**Reaching a set mean nearest-neighbour distance in Cu (fcc) by varying the strain along [111] under uniaxial stress**

Which strain along [111] under uniaxial stress puts the mean nearest-neighbour distance of Cu (fcc) at 2.543 Å, within 0.001 Å? Calculations with PET-OMat-S in UPET settle it. Runs are only available at 0, +1, +2 and +3 %.

A first run at +2 % gives 2.541 Å. Too low. With one point the direction is unclear, so a second run at +3 % gives 2.536 Å. That made it worse, so the next run is at +1 % on the other side, giving 2.547 Å. Neither +1 % nor +2 % gets within the tolerance of the target, although 2.543 Å lies between their results and no setting exists between them. +2 % is closest with 2.541 Å, and interpolating between the two gives about +1.7 %.